Using MACE-MPA-0+D3(BJ) in MACE, runs at several settings of the biaxial strain in the (001) plane are made until the in-plane stress of Rb3Ge3I6Br2Cl (Cm) lies within 0.030 GPa of -0.161 GPa. Calculations are available only at -1.5, -0.75, +0.75 and +1.5 %.

The search begins at +0.75 %, with a result of 0.166 GPa. The value so far is too high. Since more stretching needs more tensile stress, the next setting is -1.5 %, which gives -0.357 GPa. From a linear estimate through the last two points, the target lies at about -0.66 %. The run at the nearest available setting, -0.75 %, gives -0.175 GPa. The target value -0.161 GPa is reached within the tolerance, which ends the search.